The question taken up next concerns TaNbO5 (P2_1/m): which pressure gives it an effective hole mass of 2.068 mₑ, to within 0.009 mₑ? It is settled by calculations with PBEsol in the unnamed plane-wave code. Calculations are available at 0, 4, 8 and 16 GPa and at no other settings.

At 0 GPa, the starting point, the result is 2.107 mₑ. The first run was placed at one end of the range of settings, and its result came out too high. Only settings on one side are left to try, so the search moves to 8 GPa, which gives 2.029 mₑ. Drawing a straight line through the two latest points, one expects the target at roughly 4.0 GPa. At 4 GPa, the nearest setting available, the calculation gives 2.065 mₑ. This lies within the tolerance of the target, and the search ends after three runs.